## Screening crystals of space group P2_12_12 by band gap

This search goes through 11 crystals of space group P2_12_12 to find one whose band gap is 2.61 eV, within 0.10 eV. Candidates are run one at a time with PBE in VASP. The following table gives the volume per atom for each candidate, as obtained in earlier calculations.

```
candidate  volume per atom (Å³)
WMoC                      12.59
GeSnO4                    10.93
LuSbO4                    12.90
ZrHfO4                    12.58
ZrTiO4                    11.63
ZrTiS4                    21.11
ZrSiO4                    10.29
HfSnO4                    12.38
ZrGeO4                    11.13
HfTiO4                    11.45
FeRuSb4                   21.01
```

Earlier results for crystals of space group P2_12_12 show that those with a larger volume per atom mostly have a smaller band gap. This guides which candidate to try next. First up is ZrGeO4, with a result of 2.87 eV. Since the value is too high, we pick ZrTiO4, whose volume per atom is larger at 11.63 Å³. The calculation gives 2.66 eV. This is the crystal the search was looking for.